At which biaxial strain in the (001) plane does the maximum zone-centre phonon frequency without LO shift of InP (zinc blende) reach 314 cm⁻¹, within 1 cm⁻¹? Calculations with Vashishta in LAMMPS answer this. Only the settings -1, 0, +1 and +2 % are available for the runs, so the answer has to be one of these.

At 0 %, the first calculation gives 320 cm⁻¹.
Since the result is too high and one point alone does not give a direction, a second run follows at -1 %. The result is 328 cm⁻¹.
From a straight line through the two latest points, the target should be near +0.8 %. At +1 %, the nearest possible setting, we get 314 cm⁻¹.
This meets the target of 314 cm⁻¹ within the tolerance, and the search ends.